With r2SCAN in GPAW, 8 crystals that contain germanium are calculated one at a time until a density of states near the Fermi level within 0.010 states/eV per atom of 0.177 states/eV per atom is found. No relaxation was performed at this stage. The structures had already been relaxed with r2SCAN+rVV10. The candidates with their known mean atomic mass are as follows.

| candidate | structure | mean atomic mass (u) |
|---|---|---|
| Ge2PbC | P3m1 | 91 |
| Ge2SnC | P3m1 | 69 |
| GeH4 | Cmcm | 15 |
| SiGe2C | P-6m2 | 46 |
| MgGe2 | rutile | 57 |
| GeC | P3m1 | 42 |
| SiGeC | P-3m1 | 38 |
| Si2GeC3 | P3m1 | 27 |

Earlier results for crystals that contain germanium show that those with a higher mean atomic mass mostly have a higher density of states near the Fermi level. This guides the choice of candidates.

1. First to be calculated is Ge2PbC, with 0.436 states/eV per atom.
2. The result exceeds the target. The next candidate therefore has a lower mean atomic mass: GeC (42 u), which gives 0.181 states/eV per atom.

This is the crystal that was sought, and the search ends.